Matching a wanted minimum direct gap within crystals of three elements

Among 9 crystals of three elements, we seek one whose minimum direct gap equals 1.4 eV within 0.1 eV, evaluating the candidates one after another with GAM in VASP. The formation energy of each candidate is known from earlier calculations and is listed in the following table.

| candidate | formation energy (eV/atom) |
|---|---|
| SrCa2Te3 (P-3m1) | -1.28 |
| AlWO4 (C2/m) | -1.91 |
| BaMg2O3 (Immm) | -2.20 |
| TiPtGe (half-Heusler) | -0.42 |
| TiPtSi (half-Heusler) | -0.56 |
| Al5Sb3P2 (R3m) | 0.33 |
| SrCa2S3 (P-3m1) | -1.82 |
| Mg6Se5S (C2/m) | -0.73 |
| TiPtSn (half-Heusler) | -0.38 |

Since earlier results for crystals of three elements show a higher formation energy mostly accompanying a smaller minimum direct gap, the search among them relied on this tendency.

We begin with TiPtSi, which gives 1.6 eV. To bring the result down, we choose a crystal with a higher formation energy, TiPtSn at -0.38 eV/atom, which gives 1.2 eV. From the last two results, a linear estimate suggests a formation energy of about -0.47 eV/atom. Among the remaining crystals, TiPtGe (-0.42 eV/atom) lies nearest and gives 1.5 eV. That places it within the tolerance, and the search concludes after three runs.